Calculations with PBEsol, run in Quantum ESPRESSO 7.5, are used to find the strain along [001] under uniaxial stress that brings the volume per atom of PbO2 (Pa-3) to 13.022 Å³, allowing 0.009 Å³ either way. Any answer has to come from a short list, since runs are available at 0, +1.5, +3 and +4.5 % and nowhere in between.

At 0 %, the starting point, the result is 12.901 Å³. Because stretching a crystal usually gives it more volume, a value that is too low points towards +3 %. Running that setting yields 13.023 Å³.

Close enough to the target of 13.022 Å³, that result ends the search. Between the runs, an interpolation puts exactly 13.022 Å³ at about +2.98 %.